## Screening of crystals of three elements with respect to maximum zone-centre phonon frequency without LO shift

Among 12 crystals of three elements, the one with a maximum zone-centre phonon frequency without LO shift of 433.24 cm⁻¹, within 8.00 cm⁻¹, was sought. The maximum zone-centre phonon frequency without LO shift was calculated for one candidate at a time at the LDA level with GPAW 26.7.0.

Earlier calculations provide the mean nearest-neighbour distance for every candidate. These values are given below.

| candidate | mean nearest-neighbour distance (Å) |
|---|---|
| TiTaGe2 (Amm2) | 2.6757 |
| MgZn2Se3 (I-4m2) | 2.4350 |
| Mg3SeS2 (P3m1) | 2.4385 |
| NaInS2 (R-3m) | 2.6620 |
| Al2SbAs (P3m1) | 2.4980 |
| CeRu4P12 (Im-3) | 2.3552 |
| CaLiBi (half-Heusler) | 3.0568 |
| YPt2Sn (Heusler) | 2.8872 |
| Hg3SeS2 (P3m1) | 2.5367 |
| KAuCl4 (I4/mcm) | 2.4166 |
| HfAu2Sn (Heusler) | 2.9066 |
| CaClF (half-Heusler) | 2.6107 |

Candidates were selected with the help of earlier results for crystals of three elements, which show that a larger mean nearest-neighbour distance mostly coincides with a lower maximum zone-centre phonon frequency without LO shift.

Initially, YPt2Sn was calculated, and its maximum zone-centre phonon frequency without LO shift was found to be 178.75 cm⁻¹. As the value was too low, CeRu4P12 was taken next because of its smaller mean nearest-neighbour distance of 2.3552 Å. A value of 437.31 cm⁻¹ was obtained. Since this result lies within the tolerance, the search was concluded with this crystal.